Adjusting the pressure to obtain a chosen density for Kr (fcc)

To find the pressure at which Kr (fcc) has a density of 4.0 g/cm³, within 0.1 g/cm³, a series of PET-OMat-S+D3(BJ) calculations was run in UPET 0.3.1. Only the settings 0, 2, 4, 6 and 8 GPa were available for the runs.

The search begins at 0 GPa, with a result of 2.7 g/cm³. At this point the result is too low. It is known that pressure raises the density. This points the search toward 2 GPa, where the value is 3.6 g/cm³. The last step brought the value closer but not far enough, so 6 GPa is tried next, with a result of 4.3 g/cm³. A straight line through the last two runs reaches the target at about 4.3 GPa. The nearest available setting is 4 GPa, which gives 4.0 g/cm³. The value of 4.0 g/cm³ at 4 GPa satisfies the target of 4.0 g/cm³, and the search is complete after four runs.